### Value of pressure giving a required volume per atom for ZrHf (WC type)

Sought: the pressure at which ZrHf (WC type) has a volume per atom of 22.7 Å³, within 0.1 Å³. Calculated with PBE in GPAW 26.7.0. Runs are possible only at the following settings: 0, 1.5, 3 and 4.5 GPa.

A first run at 0 GPa yields 22.9 Å³. The current value is too high. It is known that pressure lowers the volume per atom. The next setting is therefore 3 GPa, giving 22.3 Å³.

By a straight line through the last two runs, the target lies near 1.0 GPa. At 1.5 GPa, the nearest available setting, the result is 22.6 Å³. That is close enough to the target, so the search stops here.